## Finding the strain along [11-20] under uniaxial stress that gives GaSe (R3m) its target minimum direct gap

This memo tracks a search: for GaSe (R3m), what strain along [11-20] under uniaxial stress brings the minimum direct gap to 0.188 eV within 0.010 eV? Each run uses rVV10 in VASP 6.6.1. For this study, runs are limited to -0.8, 0, +0.8 and +1.6 %, with nothing in between.

First up is 0 %, giving 0.274 eV. Since the result is too high and a single run gives no direction, we add a run at +1.6 %, which gives 0.145 eV. A straight line through the last two runs reaches the target at about +1.07 %. The nearest available setting is +0.8 %, which gives 0.212 eV. No setting hits the target. The target of 0.188 eV falls between the results for +0.8 % and +1.6 %, but neither lands within the tolerance. The closest is +0.8 %, at 0.212 eV. A straight line between the two puts the target at roughly +1.09 %.